This report tracks a search for the biaxial strain in the (110) plane that brings the mean nearest-neighbour distance of Ga2CdSe4 (I-4) to 2.4606 Å within 0.0007 Å, using PBEsol in VASP 6.6.1. The available settings are limited to -1, 0, +1 and +2 %.

At 0 %, the first run gives 2.4533 Å. It is known that stretching a crystal usually moves its atoms apart. With the value too low, the next setting is +1 %, and it gives 2.4578 Å. A straight line through the last two results meets the target at about +1.6 %, so we run at the nearest available setting, +2 %, and get 2.4609 Å. This is close enough to the target, and the search ends after three runs.